Target for this series: a strain normal to the plane of -1.9 % for Au (fcc), within 0.2 %, by adjusting the biaxial strain in the (001) plane. Calculations are done with LDA in GPAW 26.7.0. The accessible settings are limited to -1, -0.5, +0.5 and +1 %, and the answer is therefore confined to these values.

Starting at -1 %, the calculation yielded 1.8 %.
The present result is too high, and because a crystal that is stretched in a plane usually gets thinner across it, the appropriate side of the range is clear. The next run, at +0.5 %, returned -1.0 %.
A linear estimate from the last two results places the target near +0.98 %. The run at +1 %, the closest setting available, gave -1.9 %.
This result falls within the accepted tolerance around the target of -1.9 %. No further setting was tested.

The runs described above are listed below in the order in which they were carried out.

| strain (%) | normal strain (%) |
|---|---|
| -1 | 1.8 |
| 0.5 | -1.0 |
| 1 | -1.9 |